Screening crystals that contain gallium for a wanted effective electron mass

We are looking for a crystal among 14 crystals that contain gallium with an effective electron mass of 0.60 mₑ, give or take 0.02 mₑ. Each candidate is calculated in turn with WC in FLEUR MaX-R8.1. The structures used here come from an earlier relaxation with PBE.

The table below lists the band gap for each candidate, as found in earlier calculations.

```
candidate          band gap (eV)
AlGa2AsP2 (P3m1)             1.2
AlGaIn2O6 (P-6m2)            1.5
Cs2Ga2SO3 (R-3m)             1.8
La2GaInO6 (R-3)              3.0
La2AlGaO6 (R-3)              4.3
GaInO3 (P6_3/mmc)            1.2
YAl2GaN4 (P3m1)              1.8
Al2GaP3 (P3m1)               1.5
GaBiO3 (P6_3/mmc)            1.4
MgGa4CdO8 (F-43m)            2.1
GaBP2 (R3m)                  0.4
Ga5InAs3P3 (P3m1)            0.3
AlGa2InO6 (R3)               2.3
YGaN2 (I4_1/amd)             1.6
```

For crystals that contain gallium, earlier results suggest that the band gap and the effective electron mass tend to rise together: a larger band gap mostly means a larger effective electron mass. That guides which candidate to try. The first candidate, YAl2GaN4, gives 0.22 mₑ. To bring the value up, we choose a crystal with a larger band gap, namely La2GaInO6 (3.0 eV). The result is 0.49 mₑ. That is too low. The next candidate, La2AlGaO6, has a larger band gap (4.3 eV) and gives 1.86 mₑ. After three runs, the search ends without a hit. The results and the search rule point to a band gap between 3.0 eV and 4.3 eV for the crystal we are after, and no candidate left on the list sits there. Closest result: La2GaInO6, with 0.49 mₑ.